To find the thickness of a film with (11-20) faces that brings the mean nearest-neighbour distance of NbN (WC type) to 2.154 Å within 0.002 Å, a series of PBE calculations was run in GPAW. Calculations are, however, available only at 4.4, 5.9, 7.4 and 8.9 Å, so the answer must be drawn from these settings alone.

At 5.9 Å, the calculation yields 2.115 Å. This is too low, and a single run does not show in which direction to proceed, so a second run is made at 8.9 Å. It gives 2.155 Å. With the target met to within the tolerance, nothing further is required.